**A search of films with (100) faces for a target ionisation energy**

Here we search 11 films with (100) faces for one with an ionisation energy of 7.224 eV, accepting a deviation of 0.070 eV. The calculations, made one candidate at a time, use PBEsol in the unnamed plane-wave code.

Earlier calculations have already given the band gap of every candidate. These values are collected in the following table.

| candidate | crystal structure | film | band gap (eV) |
|---|---|---|---|
| BaCu2PbO3(100) | – | 13 Å, Pb at the surface | 0.904 |
| Ga3In2As5(100) | I-4m2 | 4.1 Å | 1.150 |
| Al5As2P3(100) | Imm2 | 3.9 Å | 2.085 |
| GeSn4Te5(100) | I4 | 14.7 Å | 0.438 |
| CsAg3S2(100) | C2/m | 14.6 Å | 0.460 |
| Rb2SiI5Br(100) | I4mm | 11.8 Å | 0.356 |
| Zn5Te2S3(100) | C2 | 13.4 Å | 1.197 |
| Cd2SiSnP4(100) | I-4 | 11.5 Å | 0.870 |
| Pb3O4(100) | Pbam | 17.0 Å | 1.132 |
| MgAg2GeTe4(100) | I-42m | 9.5 Å | 0.401 |
| HfTiO4(100) | C2/m | 12.1 Å | 3.496 |

Earlier results for films with (100) faces show that those with a larger band gap mostly have a higher ionisation energy. We use this trend to guide our choice.

We begin with Ga3In2As5(100). Its ionisation energy comes out as 5.068 eV. The result lies below the target. We therefore turn to HfTiO4(100), which has a larger band gap of 3.496 eV, and obtain 7.243 eV. Its value matches the target of 7.224 eV within the tolerance, so this crystal is the one we sought.